Finding the share of Sr replaced by Ba that gives SrSi2 (P4_132) the wanted distance to the site's neighbours

For SrSi2 (P4_132), I look for the share of Sr replaced by Ba that brings the distance to the site's neighbours to 3.315 Å, with a tolerance of 0.009 Å. Each run is an r2SCAN calculation in VASP 6.6.1. The settings at which I am able to carry out runs are 0, 6.25, 12.5 and 25 %.

My first run is at 25 %. The result is 3.351 Å. My first run used a setting at the end of the range, and its value came out too high. Only settings on one side remain, so I try 12.5 % next, which gives 3.339 Å. I am moving the right way but have not arrived yet. The next run, at 6.25 %, gives 3.335 Å. The last step went the right way but not far enough, so I go further, to 0 %. It gives 3.289 Å. No setting meets the tolerance. The target of 3.315 Å lies between the results for 0 % and 6.25 %, which are neighbours, but neither is close enough. The closest is 6.25 %, with 3.335 Å. A straight line between the two results reaches the target at about 3.5 %.